## Screening crystals that contain oxygen by volume per atom

The search covers 16 crystals that contain oxygen and seeks a volume per atom of 13.5 Å³, within 0.2 Å³. Each step is one PBEsol+U calculation in the unnamed code. Each candidate's mean atomic mass, known in advance, is given below.

```
candidate,mean atomic mass (u)
MgAlInO4 (R3m),33
TiTa2NbO8 (C2/m),53
SiO2 (P4_2/mnm),20
BaSrHf2O6 (Cmmm),68
BaCaHf2O6 (Fm-3m),63
BaCaZr2O6 (Fm-3m),46
V4N3O (Pm-3m),33
HfTiO4 (I4_1/a),48
NaLuTi2O6 (Amm2),39
GeO2 (P4_2/mnm),35
ScAuO2 (P6_3/mmc),68
Sr2TiGeO6 (Fm-3m),39
CuScO2 (R-3m),35
TiO2 (P4_2/mnm),27
PrO2 (fluorite),58
SnSiO4 (F-43m),35
```

Earlier results for crystals that contain oxygen show that those with a higher mean atomic mass mostly have a larger volume per atom. This guides the choice.

Starting with TiTa2NbO8, the calculation gives 11.5 Å³. To raise the result, the next crystal has a higher mean atomic mass: BaCaHf2O6, 63 u, giving 14.0 Å³. A straight line through the last two results puts the target at a mean atomic mass of about 61 u. Of those left, PrO2 (58 u) is nearest and gives 13.4 Å³. With this result the target 13.5 Å³ is met, and this crystal is the answer.